Finding the pressure that gives SiGe2 (Imm2) a chosen lattice parameter a

Calculations with PBEsol in VASP 6.6.1 are used to find out at which pressure the lattice parameter a of SiGe2 (Imm2) equals 3.9167 Å, within 0.0060 Å. Only the following settings are available for runs: 0, 2, 4 and 8 GPa.

The first run, at 0 GPa, gives 3.9526 Å.

The value so far is too high. Since pressure usually shortens the lattice parameters, the next setting should be 2 GPa. The run at 2 GPa gives 3.9206 Å.

Since this is within the tolerance, the search is finished after two runs.